Which of 14 films that contain sulfur has an electron affinity of 1.62 eV, within 0.10 eV? We compute the electron affinity one candidate at a time with HSE06@PBE in GPAW. These calculations use structures relaxed with PBEsol.

Below are the band gaps of the candidates, as found in earlier calculations.

```
candidate,crystal structure,film,band gap (eV)
ZrSO(001),P2_13,8.5 Å,3.257
ZnCd2Te2S(11-20),P3m1,6.5 Å,2.370
MgZnHgS3(11-20),P3m1,4.0 Å,3.852
BaZrS3(100),Pnma,3.5 Å,1.904
Sn2SeS3(110),Imm2,10.5 Å,1.490
Cd3TeSeS(010),Cm,4.3 Å,2.821
Cd3Se2S(10-10),–,"11 Å, S at the surface",2.064
LiYS2(11-20),R-3m,7.7 Å,3.320
Hf3Sn3Te2S10(110),–,"8 Å, Te at the surface",1.064
Li2S(110),antifluorite,8.0 Å,4.503
GeS2(110),I-42d,9.8 Å,3.099
CdS2(001),Pa-3,9.4 Å,2.032
KCSN(010),Pbcm,9.9 Å,5.338
SnS2(001),Fd-3m,5.2 Å,2.302
```

The choice is guided by earlier results for films that contain sulfur: where the band gap is larger, the electron affinity is mostly smaller. We start with MgZnHgS3(11-20), which gives 3.23 eV. Since the value is too high, we pick KCSN(010) with its larger band gap (5.338 eV) and obtain 1.32 eV. Since the value is too low, we pick Li2S(110) with its smaller band gap (4.503 eV) and obtain 1.57 eV. That is within tolerance. This crystal is the one looked for, and the search ends.